**Finding the pressure at which CoRuSi4 (R-3m) reaches a target mean nearest-neighbour distance**

Using CP2K 2026.2 at the PBE level, I search for the pressure that brings the mean nearest-neighbour distance of CoRuSi4 (R-3m) to 2.258 Å, with a tolerance of 0.004 Å. I could only run calculations at 0, 5, 10 and 20 GPa, so the answer is restricted to these settings.

My first run, at 0 GPa, gives 2.327 Å. At this point my result was too high. It is known that pressure usually brings the atoms closer together, so the next setting I chose was 10 GPa, and it yielded 2.288 Å. A linear estimate from the last two points gives about 17.7 GPa. I therefore run at 20 GPa, the nearest available setting, and get 2.256 Å. This matches the target of 2.258 Å within the tolerance, so I stopped the search after three runs.